### Searching among crystals that contain tin for a crystal with a chosen minimum direct gap

Which of 10 crystals that contain tin has a minimum direct gap of 3.090 eV, to within 0.100 eV? The minimum direct gap is calculated for one candidate after another with LAK in VASP 6.6.1. Before these calculations, all structures were relaxed with PBEsol.

For all candidates the mean atomic mass is known in advance, as the table shows.

\begin{tabular}{lrr}
\hline
candidate & structure & mean atomic mass (u) \\
\hline
Si3SnO8 & Immm & 28 \\
Si3SnO8 & Cmmm & 28 \\
Si3Ge2Sn & P3m1 & 58 \\
Sr2ZrSnO6 & P4/m & 48 \\
BaAl2SnO6 & R32 & 41 \\
Cd2GeSnO6 & R3 & 51 \\
ZnSnO3 & R32 & 46 \\
Ca2TiSnO6 & P4/mmm & 34 \\
BaHfTiSnO6 & F-43m & 58 \\
Sr2TiSnO6 & Fm-3m & 44 \\
\hline
\end{tabular}

Guiding the choice is a rule from earlier results for crystals that contain tin: as mean atomic mass rises, minimum direct gap mostly falls. A first calculation on BaAl2SnO6 yields 0.983 eV. The value lies below the target. A candidate with a lower mean atomic mass is needed. Si3SnO8 (Immm), at 28 u, gives 4.715 eV. From the last two results, a straight line points to a mean atomic mass of about 34 u. Closest to that is Ca2TiSnO6, with 34 u, which gives 3.150 eV. The search is complete after three runs, since this crystal meets the target.